Which pressure gives ZrTaSiGe (Pmmm) a lattice parameter a of 3.739 Å, within 0.003 Å? Runs with PBE in VASP are used to find it. Runs are available only at 0, 4, 8 and 12 GPa.

At 0 GPa, the first run gives 3.780 Å.

So far the result is too high. Because pressure usually shortens the lattice parameters, the search moved to 4 GPa. That run gave 3.757 Å.

From a straight line through the last two runs, the target lies at about 7.1 GPa. At 8 GPa, the nearest setting, the result is 3.738 Å.

This is within the tolerance of the target, so the search stops.

All runs are listed below in the order they were made.

| pressure (GPa) | a (Å) |
|---|---|
| 0 | 3.780 |
| 4 | 3.757 |
| 8 | 3.738 |